Target: a mean nearest-neighbour distance of 2.5919 Å for Cd4Hg2Se5S (Cm), to within 0.0050 Å. Variable: share of Hg replaced by Zn. Calculations: Stillinger-Weber, LAMMPS. Calculations are available only at 0, 25, 50, 75 and 100 %.

The first run, at 25 %, gives 2.5614 Å. The value falls short of the target. One run does not show which way to go, so the next is at 0 %, giving 2.5944 Å. This is within the tolerance of the target, and the search ends.